Calculations at the SevenNet-l3i5 level in SevenNet were used to locate the pressure at which CaHfO3 (cubic perovskite) attains a density of 6.660 g/cm³, to within 0.010 g/cm³. Runs can be carried out only at 0, 2, 4, 6 and 8 GPa, with no intermediate settings.

We began at 0 GPa, which yields 6.403 g/cm³. With the current value too low, the choice of the next setting follows from the fact that pressure raises the density. Accordingly, 2 GPa is calculated next and yields 6.477 g/cm³. The value approaches the target but does not yet reach it. Going further, to 4 GPa, gives 6.549 g/cm³.

From a straight line through the last two points, the target should lie at roughly 7.1 GPa. The run at 8 GPa, the nearest setting available, yields 6.686 g/cm³. Since the target falls between the values at 4 GPa and 8 GPa, we chose 6 GPa, which lies in between, and obtained 6.619 g/cm³. Although the target of 6.660 g/cm³ falls between the results for 6 GPa and 8 GPa, which are neighbours among the available settings, neither lies within the tolerance. We therefore report 8 GPa as the closest setting, with 6.686 g/cm³. A straight line through the two results crosses the target at about 7.2 GPa.